Picking a crystal with a given shear modulus from crystals of space group Imm2

This search goes through 16 crystals of space group Imm2 to find one with a shear modulus of 37.74 GPa, within 4.00 GPa. The shear modulus is calculated for one candidate at a time, using PBEsol in VASP 6.6.1. For each candidate, the mean nearest-neighbour distance is already known from earlier calculations:

\begin{tabular}{lr}
\hline
candidate & mean nearest-neighbour distance (Å) \\
\hline
Cd4HgTe5 & 2.8122 \\
Al3SbAs2 & 2.4919 \\
B7As2P3N2 & 1.8570 \\
Cd2HgSeS2 & 2.5501 \\
Cd2Hg3Te4Se & 2.7543 \\
Si7GeSn2 & 2.4213 \\
ZnCd2Hg2S5 & 2.4744 \\
Ga2InP3 & 2.3807 \\
Ga3In2Sb5 & 2.6827 \\
TiMoP2 & 2.4430 \\
AlGaTeS2 & 2.3418 \\
Ta2AlRhO8 & 1.9327 \\
GaB2P3 & 2.0260 \\
In2Se3 & 2.5673 \\
Ga3As2P & 2.3877 \\
AlNiCu & 2.4810 \\
\hline
\end{tabular}

To choose among the candidates, we lean on earlier results for crystals of space group Imm2. In those, a larger mean nearest-neighbour distance mostly came with a lower shear modulus.

The first candidate is AlNiCu, and its shear modulus comes out as 51.98 GPa. Too high, so the next candidate should have a larger mean nearest-neighbour distance. We take In2Se3 (2.5673 Å) and get 13.39 GPa. A straight line through the last two results puts the target at a mean nearest-neighbour distance of about 2.5128 Å. Of the candidates left, Al3SbAs2 comes nearest (2.4919 Å), and it gives 35.25 GPa. So this crystal matches within the tolerance, and the search stops here.